### Band gap across crystals of space group C2: search for a target value

Candidates come from a set of 13 crystals of space group C2, and PBEsol calculations in Quantum ESPRESSO give the band gap of each in turn until one reaches 1.44 eV, within 0.20 eV. For each candidate, earlier calculations supply the formation energy, shown in the table that follows.

```
candidate     formation energy (eV/atom)
NaLiTaNbO6                        -2.626
TaNbP2                            -1.071
YAlN2                             -1.402
TaNb7C4N4                         -0.824
MgHgSnSe2S2                       -0.552
Si3Pb3N8                           0.005
Zr3Si3N8                          -1.281
SnC2O6                            -1.148
AlGaP2O8                          -2.440
CsRbTiI3Br3                       -1.496
Zr2Hf2TaNbN6                      -1.707
HfTiSi3Ge                         -0.576
Al3GaAg4S8                        -0.705
```

Among crystals of space group C2, a higher formation energy mostly goes with a smaller band gap, according to earlier results. The search uses this to choose among the candidates.

The search begins with AlGaP2O8. Its band gap comes out at 4.93 eV.

The result lies above the target. We move to a higher formation energy and take TaNb7C4N4 (-0.824 eV/atom), which yields 0.00 eV.

The last two results suggest, by a linear estimate, a formation energy of about -1.296 eV/atom, so the next candidate is Zr3Si3N8 (-1.281 eV/atom). Its result is 1.52 eV.

The search therefore ends with this crystal as the one sought.